The question is which of 16 crystals with the rock-salt structure reaches an elastic constant C11 of 345.0 GPa, give or take 30.0 GPa. Each candidate gets its own WC calculation in Quantum ESPRESSO.

For each candidate, the mean nearest-neighbour distance is already known from earlier calculations, as shown in the table.

```
candidate  mean nearest-neighbour distance (Å)
YN                                        2.43
NbC                                       2.23
TaC                                       2.22
VSe                                       2.61
GaN                                       2.12
YP                                        2.80
ScS                                       2.58
ScN                                       2.24
LaS                                       2.91
VC                                        2.06
InN                                       2.32
GeSe                                      2.78
KCl                                       3.13
InAs                                      2.83
PbSe                                      3.05
CsCl                                      3.46
```

For crystals with the rock-salt structure, a larger mean nearest-neighbour distance has mostly gone with a lower elastic constant C11 in earlier results, so that's a useful guide here.

The first candidate is TaC, which gives 752.4 GPa.

Since the result is above the target, we pick LaS with its larger mean nearest-neighbour distance of 2.91 Å. That gives 219.4 GPa.

From a straight line through the last two results, the target sits at about 2.75 Å in mean nearest-neighbour distance. Nearest of the remaining candidates is GeSe (2.78 Å), which gives 188.2 GPa.

So GeSe took us further from the target, even though mean nearest-neighbour distance said otherwise. Mean nearest-neighbour distance is only a rough guide, and the search continues. Since the result is below the target, we pick YN with its smaller mean nearest-neighbour distance of 2.43 Å. That gives 345.4 GPa.

This one meets the target of 345.0 GPa within the tolerance, which makes it the crystal we were after.